This part asks at which strain along [1-100] under uniaxial stress the minimum direct gap of Zn2CdS3 (P3m1) comes to 1.895 eV, with a tolerance of 0.009 eV. To answer this, calculations were run with r2SCAN in GPAW. Calculations can only be carried out at the following settings: -3.6, -2.4, -1.2 and 0 %.

The value at −3.6 %, the first setting tried, is 1.785 eV. Since the first result was too low and it came from the setting at the very end of the range, the search had to move in the only direction left. This led to −1.2 %, which gave 1.878 eV. The result is closer but still short of the target, so the next run is at 0 %, further in the same direction. It gives 1.921 eV. The target of 1.895 eV lies between the results for −1.2 % and 0 %, which are neighbouring settings, but neither result is within the tolerance. The closest is −1.2 %, with 1.878 eV. A straight line between the two results reaches the target at about −0.7 %.